Which value of the number of layers gives SnSeS (P6_3mc) the required band gap

Let us find the number of layers at which SnSeS (P6_3mc) reaches a band gap of 2.1 eV, to within 0.1 eV. We try settings one at a time, calculating each with GPAW at the PBE0@PBE level. Before these calculations, the crystal structures had been relaxed with r2SCAN+D3(BJ). Keep in mind that results can be obtained for 1, 2, 3 and 4 layers only, so those are the settings we can check.

Our first try is at 1 layer, and it comes out at 2.4 eV.

We began at one end of the range and got a value above the target. The search can only continue in one direction now. Trying 2 layers gives 2.1 eV. The result falls within the tolerance, so the search is finished after two runs.